We determine the biaxial strain in the (001) plane at which Al4Sb3P (Pmm2) has a density of 3.92 g/cm³. The tolerance is 0.01 g/cm³. Calculations use MACE-MPA-0+D3(BJ) as implemented in MACE. Calculations are available only at -1, 0, +1 and +2 %.

We start at 0 %. This gives 3.98 g/cm³.

The current result is too high. It is known that stretching a crystal usually lowers its density. This points to +2 %, which yields 3.92 g/cm³.

This is within the tolerance, so no further run is needed.